Our goal was a gap between filled and empty levels of 2.74 eV, within 0.05 eV, for ThHf2O6 (P-31m). The question was which share of O replaced by N gave this, and we found out by calculation with HSE06 in the unnamed code. All structures had been relaxed with r2SCAN before we ran the calculations described here. We restricted ourselves to 0, 2.78, 5.56 and 16.67 %, because no calculations could be carried out at any other setting.

We started at 16.67 % and got 2.59 eV. We had started at one end of the range, and the result there was already too low. Because no setting lay further out on that side, the search could only continue in the other direction. The next run used 5.56 % and returned 2.72 eV. That was close enough, and the search ended here.